We look for a crystal among 9 crystals that contain zinc whose volume per atom is 9.4 Å³, to within 0.6 Å³. Candidates are calculated one by one with vdW-DF-C09 in SIESTA 5.4.2.

The table below gives the mean atomic mass of every candidate, which is known beforehand.

\begin{tabular}{lr}
\hline
candidate & mean atomic mass (u) \\
\hline
ZnCuO2 (P4/mmm) & 40.2 \\
Zn2GeO4 (spinel) & 38.2 \\
ZnO (zinc blende) & 40.7 \\
CaZnCdS3 (P3m1) & 52.3 \\
CdZnS2 (P3m1) & 60.5 \\
ZnSnO3 (R3m) & 46.4 \\
ZnHgSeS (P3m1) & 94.3 \\
ZnHgO2 (P3m1) & 74.5 \\
LiZnN (half-Heusler) & 28.8 \\
\hline
\end{tabular}

Earlier results for crystals that contain zinc show that those with a higher mean atomic mass mostly have a larger volume per atom. This guides the choice of the next candidate. The search begins with ZnO, and the result is 11.8 Å³. The result lies above the target, so the search moves to a lower mean atomic mass. Zn2GeO4, at 38.2 u, gives 10.5 Å³. Since the result exceeds the target, the next choice is LiZnN, whose mean atomic mass of 28.8 u is lower. It yields 9.7 Å³. The search therefore ends with this crystal.